Among 8 crystals that contain tellurium, which one reaches a maximum atomic spin moment of 2.59 μB, within 0.07 μB? Calculations with r2SCAN+rVV10 in the unnamed code go through them one at a time.

The table below shows each candidate's volume per atom, as found in earlier calculations.

| candidate | structure | volume per atom (Å³) |
|---|---|---|
| CrTe2 | P-3m1 | 26.0 |
| Ga2Fe2Te5 | P-3m1 | 27.3 |
| Sr2CuTeO6 | I4/m | 12.4 |
| VTe2 | Pa-3 | 25.7 |
| MnGeTe3 | R-3 | 28.4 |
| SrMnTeO6 | P312 | 13.3 |
| CoMoTeO6 | P2_12_12 | 12.8 |
| VTe2 | CdI2 type | 25.9 |

The choice is guided by a trend seen earlier for crystals that contain tellurium: those with a larger volume per atom tend to have a larger maximum atomic spin moment.

1. We start with Ga2Fe2Te5. Its maximum atomic spin moment comes out at 3.35 μB.
2. That is too high, so a crystal with a smaller volume per atom is next: VTe2 (Pa-3), whose volume per atom is 25.7 Å³. It gives 2.69 μB.
3. The result is above the target. Moving to a smaller volume per atom, we try SrMnTeO6 (13.3 Å³), which gives 2.63 μB.

That is a match, which ends the search after three runs.